## Locating the thickness of a film with (10-10) faces at which AlAs (wurtzite) attains a given band gap

The thickness of a film with (10-10) faces at which the band gap of AlAs (wurtzite) attains 2.26 eV, within 0.04 eV, was located by means of LDA calculations in Quantum ESPRESSO. Prior to these calculations, all structures were relaxed with PBE. Runs are available at 3.5, 7, 10.5 and 14 Å and at no other settings.

An initial calculation at 7 Å returned 1.56 eV. The result lies below the target. To establish the trend, a second point was calculated at 14 Å, giving 1.40 eV. The value departed further from the target, so the search was reversed and a calculation at 3.5 Å gave 2.27 eV. The result is within the tolerance, and no further runs were needed. In total the search took three runs.